To find the biaxial strain in the (001) plane giving Ba3Zr2HfO9 (Cmmm) a density of 6.914 g/cm³ (tolerance 0.010 g/cm³), a series of PET-OMAD-S calculations was carried out in UPET. Calculations are available only at -1, -0.5, 0, +0.5 and +1 %.

The initial calculation, at 0 %, returns 6.986 g/cm³. At this stage the result is too high. It is known that stretching a crystal usually lowers its density, so the search moved to +1 %, which gave 6.882 g/cm³. The last two runs, joined by a straight line, reach the target at approximately +0.69 %. The next run is therefore at +0.5 %, which gives 6.934 g/cm³. The target of 6.914 g/cm³ falls between the results of two adjacent settings, +0.5 % and +1 %, and no available setting lies between these. Neither result is within the tolerance. The best available is +0.5 %, giving 6.934 g/cm³, and a straight-line estimate places the target near +0.69 %.